### Tuning the band gap of Al2Se3 (P-3m1) by strain along [1-100] under uniaxial stress

The target is a band gap of 0.608 eV for Al2Se3 (P-3m1), within 0.009 eV. We calculate with r2SCAN+D4 in VASP to locate the strain along [1-100] under uniaxial stress that gives it. A relaxation with PBE+D3(BJ) precedes these calculations and fixes the structures. Runs are available at 0, +0.8, +1.6 and +2.4 % and at no other setting.

We start at 0 % and obtain 0.661 eV. The opening run at the edge of the range returns a value above the target. That leaves settings on one side only, and +0.8 % comes next, with a result of 0.602 eV. That meets the target of 0.608 eV within the tolerance, and the search stops after two runs.